At which biaxial strain in the (0001) plane does the effective hole mass of MoSeS (P-3m1) come to 0.841 mₑ, within 0.005 mₑ? Calculations with rev-vdW-DF2 in VASP 6.6.1 answer this. Calculations can be carried out for -0.8, 0, +0.8 and +1.6 % only, and at no other setting.

The first run, at +1.6 %, gives 0.796 mₑ. Result of the first run, made at an extreme setting: too low. This leaves settings on one side only. +0.8 % is run next and gives 0.814 mₑ. The last step went in the right direction but not far enough. The next run is at 0 %, further on. It gives 0.842 mₑ. The result meets the target of 0.841 mₑ within tolerance. The search ends after three runs. Interpolated between runs, the value would be exactly 0.841 mₑ at roughly +0.029 %.